## Target Debye temperature within crystals of space group I4mm that contain oxygen

Target: a Debye temperature of 319.67 K, within 9.00 K, among 10 crystals of space group I4mm that contain oxygen. Calculations run one candidate at a time, with MACE-MPA-0+D3(BJ) in MACE.

Each candidate and its mean nearest-neighbour distance, computed earlier:

```
candidate     mean nearest-neighbour distance (Å)
Sr3HfSnO7                                  2.1776
Na2InAgO2                                  2.1321
Ti2SnPbO6                                  1.9784
Y4Cu4Se3SO4                                2.3316
Y2BiSb3Br2O8                               2.3308
SrLi2TaNbO7                                2.0405
Y2Bi3SbBr2O8                               2.3641
ScBiTeO2                                   2.3913
Y4Cu4SeS3O4                                2.3149
Sr3HfGeO7                                  2.1042
```

For crystals of space group I4mm that contain oxygen, earlier calculations found a lower Debye temperature mostly where the mean nearest-neighbour distance is larger. The next candidate is picked on that basis.

The first candidate is Y2BiSb3Br2O8. Its Debye temperature comes out as 349.73 K.

The value lies above the target. A larger mean nearest-neighbour distance is called for, and Y2Bi3SbBr2O8, at 2.3641 Å, gives 299.39 K.

A linear estimate from the last two results points to a mean nearest-neighbour distance near 2.3507 Å. The closest remaining candidate is Y4Cu4Se3SO4, at 2.3316 Å, which gives 311.43 K.

That matches the target of 319.67 K within the tolerance. Search done after three runs.